Screening crystals that contain zinc for a given Debye temperature

Which of the 10 crystals that contain zinc has a Debye temperature of 383 K, to within 10 K? Calculations with PBE+D3(BJ) in CP2K 2026.2 answer this, taking one candidate at a time.

Known mean atomic mass of the candidates:

```
candidate,structure,mean atomic mass (u)
ZnSe,wurtzite,72
Mg4ZnSe5,I4/m,56
ZnTe,wurtzite,96
ZnO,rock salt,41
ZnHgS2,P6_3mc,83
ZnCd2SeS2,P3m1,72
ZnHgSe2,P3m1,106
ZnO,wurtzite,41
ZnS,wurtzite,49
ZnSiN2,R3m,30
```

Rule from earlier results, limited to crystals that contain zinc: a higher mean atomic mass mostly goes with a lower Debye temperature. This rule guides the choice.

1. ZnS is calculated first. Its Debye temperature is 345 K.
2. Since the value lies below the target, ZnO (wurtzite) is chosen for its lower mean atomic mass of 41 u. It yields 389 K.

This is the crystal sought. The search is complete after two runs.